# Control of density of states near the Fermi level in TaGaNi3Cu3 (Pmmm) by strain along [100] under uniaxial stress

The aim is to find the strain along [100] under uniaxial stress that brings the density of states near the Fermi level of TaGaNi3Cu3 (Pmmm) to 0.986 states/eV per atom with a tolerance of 0.005 states/eV per atom. Calculations are carried out at the PBEsol level in Quantum ESPRESSO. The search is restricted to the discrete settings -2.4, -1.6, -0.8 and 0 %.

Starting at 0 %, we obtain 0.953 states/eV per atom. The starting setting lay at the end of the available range and produced a value that was too low. Only settings on one side are thus admissible, and -1.6 %, tested next, gives 1.019 states/eV per atom. From a linear estimate through the last two points, the target should lie at roughly -0.80 %. At -0.8 %, the closest available setting, we obtain 0.985 states/eV per atom. The result agrees with 0.986 states/eV per atom to within the tolerance, so the search ends here, after three runs in total.